Target: a mean nearest-neighbour distance of 2.573 Å for TaNb5As2P4 (Imm2), tolerance 0.001 Å. Variable: biaxial strain in the (001) plane. Calculations: SevenNet-l3i5 in SevenNet. The accessible settings are limited to -0.5, 0, +0.5 and +1 %.

A first calculation at 0 % returns 2.569 Å. Status: too low. Because stretching a crystal usually moves its atoms apart, the search moves to +0.5 %, which yields 2.573 Å. The target of 2.573 Å is met within tolerance, and the search stops here.